### Finding the right shear strain between [110] and [001] for the minimum direct gap of BP (zinc blende)

The aim was a minimum direct gap of 3.24 eV for BP (zinc blende), within 0.02 eV, by adjusting the shear strain between [110] and [001]. All runs were PBEsol calculations in Quantum ESPRESSO. The calculations can only be run at 0, +1.12, +2.25 and +3.38 %.

To begin with I did a run at 0 % and got 3.38 eV.

The first run used a setting at one end of the range, and its result was too high. That leaves only the settings on one side, so I tried +1.12 % next, which gave 3.23 eV.

That falls within the tolerance, so no further runs were needed.